**Tuning the volume per atom of ScInAsI (P-6m2) by pressure**

This section finds, by rev-vdW-DF2 calculations in VASP, the pressure at which the volume per atom of ScInAsI (P-6m2) comes within 0.20 Å³ of 28.43 Å³. Calculations are available only at 0, 1, 2 and 3 GPa.

At 0 GPa, the calculation yields 32.29 Å³. The result is too high. The next setting, 1 GPa, was taken on the side indicated by the fact that pressure lowers the volume per atom. It gave 30.12 Å³. The straight line through the previous two results meets the target at roughly 1.8 GPa, so the next run is at 2 GPa, the closest setting available. It gives 29.14 Å³. A straight line through the last two results puts the target near 2.7 GPa. At 3 GPa, the nearest setting available, the value is 28.33 Å³. This is within the tolerance of the target, and the search ends.